## Finding a crystal with a target lattice parameter a among crystals of space group Fm-3m that contain bromine

The question is which of 12 crystals of space group Fm-3m that contain bromine has a lattice parameter a of 10.481 Å, within 0.070 Å. The lattice parameter a is calculated for one candidate at a time with PET-OMAD-S in UPET 0.3.1. The table below lists the mean atomic mass of each candidate, which is known in advance.

\begin{tabular}{lr}
\hline
candidate & mean atomic mass (u) \\
\hline
Ag2SnBr6 & 90 \\
Cs3LaBr6 & 102 \\
Cs3YBr6 & 97 \\
Rb2SnBr6 & 85 \\
K2SnBr6 & 75 \\
Rb2SeBr6 & 81 \\
Cs3ScBr6 & 92 \\
K2SeBr6 & 71 \\
Cs2NaYBr6 & 86 \\
Cs2YAgBr6 & 94 \\
Cs2PdBr6 & 95 \\
Cs2TeBr6 & 97 \\
\hline
\end{tabular}

In crystals of space group Fm-3m that contain bromine, the mean atomic mass and lattice parameter a have tended to move together in earlier results: a higher mean atomic mass mostly means a larger lattice parameter a. That guides the search.

1. For the first calculation I took Cs2TeBr6. The result is 10.885 Å.
2. The value is above the target. A crystal with a lower mean atomic mass is needed, so I took Cs3ScBr6 (mean atomic mass of 92 u), and it gives 11.865 Å.
3. With Cs3ScBr6 the value went the wrong way, contrary to the expected trend. The mean atomic mass clearly does not determine everything. Since the result is too high, I moved to a crystal with a lower mean atomic mass, namely K2SnBr6 (75 u), which gives 10.522 Å.

This crystal matches the target within tolerance, which ends the search.